## Search over biaxial strain in the (0001) plane for a chosen band gap of Cs4TaBiCl12 (R-3m)

Runs with PBE in the unnamed plane-wave code are used to find the biaxial strain in the (0001) plane at which Cs4TaBiCl12 (R-3m) reaches a band gap of 1.22 eV. A deviation of up to 0.01 eV is accepted. Calculations are available only at -1, -0.5, 0, +0.5 and +1 %.

Run 1 is at 0 % and gives 1.17 eV. This value is too low. One run does not show which way to go. A second run is therefore made at +0.5 %. It gives 1.19 eV. By a straight line through the last two results, the target lies at about +1.25 %. Of the available settings, +1 % is nearest. It yields 1.22 eV. This value is close enough to the target. The search is complete.